Calculations with PBE, run in GPAW, are used to find the biaxial strain in the (0001) plane that brings the density of ZrCo6Ge6 (P6/mmm) to 8.0 g/cm³, allowing 0.1 g/cm³ either way. Only certain settings are open to the calculations here, namely -1.5, 0, +1.5 and +3 %.

We begin at +1.5 %, which yields 8.3 g/cm³. So far the value is too high. Since stretching a crystal usually lowers its density, the next setting to try is +3 %, which gives 8.1 g/cm³. Close enough to the target of 8.0 g/cm³, that result ends the search.